The search covers 13 crystals of three elements, with the goal of a minimum direct gap of 4.59 eV within 0.20 eV. One candidate at a time is calculated with PBE+D4, run in VASP. All crystals were first relaxed with PBE, and the calculations were then performed on the relaxed structures.

The mean atomic mass is already known for each candidate and is listed in the following table.

```
candidate         mean atomic mass (u)
Mg2ZnO3 (Immm)                   27.00
BaSrO2 (P4/mmm)                  64.24
MgSiO3 (C2/m)                    20.08
CaMgH4 (P2_1/m)                  11.40
Ga2InP3 (P3m1)                   57.86
Zn3Se2S (P3m1)                   64.36
SrClF (P4/nmm)                   47.36
H4NF (P6_3mc)                     6.17
K2BrCl (R-3m)                    48.39
AlBAs2 (R3m)                     46.91
MgCdSe2 (P3m1)                   73.66
ZnCd4Te5 (Imm2)                 115.30
Al2GaN3 (P6_3mc)                 27.62
```

The search is guided by a trend seen in earlier results for crystals of three elements, where a higher mean atomic mass mostly comes with a smaller minimum direct gap. The search starts with Mg2ZnO3. Its calculated minimum direct gap is 3.29 eV. As the result falls short of the target, we turn to a crystal with a lower mean atomic mass, namely H4NF (6.17 u), which yields 6.19 eV. A straight line through the last two results puts the target at a mean atomic mass of about 17.66 u. Of the candidates left, MgSiO3 (20.08 u) comes nearest, and it gave 4.73 eV. Its result matches the target of 4.59 eV within the tolerance, so the search stops after three runs with this crystal.